Among 12 crystals that contain cadmium, which one has a band gap of 0.67 eV, within 0.09 eV? PBEsol calculations in Quantum ESPRESSO are run for one candidate at a time.

From earlier calculations, the candidates have the following values of formation energy.

| candidate | structure | formation energy (eV/atom) |
|---|---|---|
| Zn3CdHgTe5 | Cc | -0.3229 |
| Mg2Cd2HgS5 | R3m | -0.8505 |
| Mg4CdO5 | Immm | -2.3834 |
| La2CdNiO6 | R-3 | -2.1488 |
| La3CdHg2 | P-3m1 | -0.4708 |
| Zn6CdHgS8 | P3m1 | -0.6942 |
| Ga2CdS4 | spinel | -0.6256 |
| AlCd | R-3m | 0.1097 |
| BeCdSeS | R3m | -0.6830 |
| LiCdAg2 | P4/mmm | -0.1484 |
| ZnCd4Te5 | R3m | -0.3607 |
| Cs2CdSe2O6 | R-3m | -1.3440 |

For crystals that contain cadmium, earlier results indicate that the band gap is mostly smaller where the formation energy is higher. The search uses this to decide which candidate to try.

The search starts with Mg4CdO5. The result is 2.24 eV.

Too high, so the search moves to a higher formation energy. Mg2Cd2HgS5 has -0.8505 eV/atom and gives 0.83 eV.

A straight line through the last two points meets the target near a formation energy of -0.6766 eV/atom. Among those left, BeCdSeS is nearest with -0.6830 eV/atom. Its result is 1.83 eV.

BeCdSeS goes against the rule of thumb. Its result is further from the target. The formation energy alone does not decide. The search continues. As the result exceeds the target, we turned to LiCdAg2, whose formation energy is higher (-0.1484 eV/atom). The calculated value is 0.00 eV.

A linear estimate from the last two results gives a formation energy of about -0.3441 eV/atom. The nearest candidate left is ZnCd4Te5 (-0.3607 eV/atom). Result: 0.61 eV.

This crystal meets the target. Done.